## The volume per atom of MgTa2O6 (P4_2/mnm) as a function of pressure

At which pressure does the volume per atom of MgTa2O6 (P4_2/mnm) reach 11.218 Å³, within 0.040 Å³? Calculations with SevenNet-0 in SevenNet are used to answer this. Calculations are available at 0, 4, 8, 12 and 16 GPa and at no other settings.

A first calculation is made at 0 GPa and returns 11.733 Å³.

It is known that pressure lowers the volume per atom. Given a value that is too high, the search turns to 8 GPa, where the result is 11.242 Å³. With this result inside the tolerance, the search stops here, having taken two runs.